Which of the crystals that contain tellurium has the wanted volume per atom

Here we look for a crystal among 10 crystals that contain tellurium with a volume per atom of 32.790 Å³, within 0.500 Å³, calculating the volume per atom with PET-OMAD-S in UPET 0.3.1 candidate by candidate. The mean atomic mass of each candidate is already known and listed below.

| candidate | structure | mean atomic mass (u) |
|---|---|---|
| ZnPbTe2 | I4/mcm | 131.9 |
| HgTe | wurtzite | 164.1 |
| LiAlTe2 | P3m1 | 72.3 |
| Cd3Pb9Te6SeS5 | Cm | 133.6 |
| MgZn3Hg2Te6 | Cm | 115.6 |
| Au2Ge2Te5 | P-3m1 | 130.8 |
| Pb6Te5Se | C2/m | 163.3 |
| CuBTe2 | I-42d | 82.4 |
| Ba2ZnTeO6 | Fm-3m | 56.4 |
| ScGeBiTe4 | I-4m2 | 119.6 |

In earlier results for crystals that contain tellurium, the ones with a higher mean atomic mass mostly had a larger volume per atom as well. This serves as a guide for the search.

1. The first crystal calculated is Cd3Pb9Te6SeS5. Its volume per atom is 28.048 Å³.
2. Too low. Moving to a higher mean atomic mass, the next choice is Pb6Te5Se (163.3 u), which yields 32.567 Å³.

This is the crystal that was being looked for, so the search ends here.